The task is to find the biaxial strain in the (0001) plane at which Ga3InSe2S2 (P3m1) has a volume per atom of 25.52 Å³, within 0.04 Å³. I use optB88-vdW in SIESTA 5.4.2 for the calculations. You can choose among -2.25, -1.5, -0.75 and 0 %, since these are the settings at which runs can be done.

I start at −1.5 % and get 24.96 Å³. The current result is too low. I use the fact that stretching a crystal usually gives it more volume to choose the side, and run −0.75 %. The result is 25.23 Å³. By a straight line through the two most recent points, the target lies at about +0.06 %. At 0 %, the closest setting I can use, I get 25.50 Å³. Close enough: the search finishes here, after three runs in total.